Tuning Ge9Sn (Imm2) to a wanted density by varying the biaxial strain in the (100) plane

The question is at which biaxial strain in the (100) plane the density of Ge9Sn (Imm2) reaches 5.60 g/cm³, within 0.01 g/cm³. I answered it with r2SCAN calculations in VASP. The settings available are -3, -2, -1 and 0 %. No other values can be run.

Starting at -2 %, the run gives 5.52 g/cm³. The value so far is too low. Since stretching a crystal usually lowers its density, the next setting to try is -3 %, and that gives 5.60 g/cm³. That meets the target within the tolerance, and the search ends here.